Using UPET 0.3.1 with PET-OMat-S, I determine at which strain along [001] under uniaxial stress the volume per atom of Zr2HfTiO8 (I-42m) is 11.210 Å³, to within 0.010 Å³. The protocol allows runs at -1.5, -0.75, 0, +0.75 and +1.5 % and at no other settings.

The first run, at −1.5 %, gives 11.107 Å³. The last run left the value too low. Given that stretching a crystal usually gives it more volume, the next setting should be 0 %. With it I get 11.216 Å³. That meets the target of 11.210 Å³ within the tolerance, and the search ends after two runs.